**Matching a target volume per atom within crystals of space group Pm**

We search among 11 crystals of space group Pm for a crystal with a volume per atom of 28.62 Å³, within 0.40 Å³. We calculate the volume per atom for one candidate at a time with PBE+D3(BJ) in SIESTA. The table below lists the mean atomic mass, which we know in advance for all candidates.

```
candidate     mean atomic mass (u)
MgZnCd2Se4                    78.8
Na2Sb2TeSe3                   81.8
Mg2ZnHgTe3Se                  97.0
Zn5CdHg2S8                    68.6
Zn5Cd3S8                      57.5
MgZn2CdO4                     41.4
GaIn3As2P2                    78.2
In8As3P5                      81.1
Mg2Hg2Te3Se                  113.9
CsRb3As4O8                    51.1
Ga4As3P                       66.8
```

The choice follows a trend from earlier results: among crystals of space group Pm, a higher mean atomic mass mostly comes with a larger volume per atom.

1. The search begins with Ga4As3P, which yields 22.70 Å³.
2. The value falls short of the target. We therefore choose Na2Sb2TeSe3, whose mean atomic mass is higher at 81.8 u, and obtain 26.77 Å³.
3. This is too low, so we turn to a crystal with a higher mean atomic mass: Mg2ZnHgTe3Se, with a mean atomic mass of 97.0 u, gives 30.29 Å³.

After three runs, we close the search without a suitable crystal. To meet the target of 28.62 Å³, the crystal needs a mean atomic mass between 81.8 u and 97.0 u according to the data and the search rule. No remaining candidate falls in this interval, and Mg2ZnHgTe3Se comes closest at 30.29 Å³.